**Screening crystals of two elements for a target density**

One candidate at a time, r2SCAN calculations in the unnamed plane-wave code give the density of 12 crystals of two elements, until one reaches 8.2 g/cm³ within 0.3 g/cm³. For all candidates, the mean atomic mass is known beforehand:

```json
[
  {"candidate": "SiSn4", "structure": "R-3m", "mean atomic mass (u)": 100.58},
  {"candidate": "MoSb", "structure": "WC type", "mean atomic mass (u)": 108.86},
  {"candidate": "AlCu2", "structure": "I4/mmm", "mean atomic mass (u)": 51.36},
  {"candidate": "CuO", "structure": "P4_2/mnm", "mean atomic mass (u)": 39.77},
  {"candidate": "NbP2", "structure": "P6/mmm", "mean atomic mass (u)": 51.62},
  {"candidate": "MoAs2", "structure": "C2/m", "mean atomic mass (u)": 81.93},
  {"candidate": "CoB", "structure": "CsCl type", "mean atomic mass (u)": 34.87},
  {"candidate": "Ta2O5", "structure": "Cmmm", "mean atomic mass (u)": 63.13},
  {"candidate": "RhRu", "structure": "P3m1", "mean atomic mass (u)": 101.99},
  {"candidate": "AuPt", "structure": "P4/nmm", "mean atomic mass (u)": 196.03},
  {"candidate": "ZnN", "structure": "zinc blende", "mean atomic mass (u)": 39.69},
  {"candidate": "V3Ge", "structure": "Pm-3n", "mean atomic mass (u)": 56.36}
]
```

Among crystals of two elements, a higher mean atomic mass has mostly gone with a higher density in earlier results. The search uses this as a guide.

The search begins with RhRu, at 12.4 g/cm³.

The value is above the target. A candidate with a lower mean atomic mass, NbP2 at 51.62 u, gives 5.8 g/cm³.

A linear estimate from the last two results gives a mean atomic mass of about 69.94 u. The closest remaining candidate, Ta2O5 at 63.13 u, yields 7.6 g/cm³.

This is too low, so a crystal with a higher mean atomic mass is next: MoAs2, at 81.93 u. It gives 8.0 g/cm³.

The result meets the target of 8.2 g/cm³ within tolerance, and the search ends with this crystal after four runs.